## Screening crystals of three elements by formation energy

Question: which of 9 crystals of three elements has a formation energy of −1.131 eV/atom, within 0.100 eV/atom? We calculate the formation energy with WC in SIESTA, one candidate at a time.

For each candidate we already have the mean atomic mass:

| candidate | structure | mean atomic mass (u) |
|---|---|---|
| Ge2SnTe3 | Immm | 107.8 |
| LuZrHf2 | Pmm2 | 155.8 |
| Sr2SnO4 | Cmce | 51.1 |
| Rb3SbBr6 | Fm-3m | 85.8 |
| InTl2I3 | Cmmm | 150.7 |
| TiMo3N4 | P2/m | 49.0 |
| CuPtSn2 | P-3m1 | 124.0 |
| La2AuO4 | I4/mmm | 77.0 |
| CuInS2 | I-42d | 60.6 |

Earlier results for crystals of three elements show that those with a higher mean atomic mass mostly have a higher formation energy. That guides the choice here. Starting with Ge2SnTe3, we get a formation energy of −0.161 eV/atom. The result is above the target, so we move to a lower mean atomic mass. CuInS2 has 60.6 u and gives −0.504 eV/atom. Above target. Next is TiMo3N4, with a lower mean atomic mass of 49.0 u. Result: −1.127 eV/atom. That fits, so the search stops with this crystal after three runs.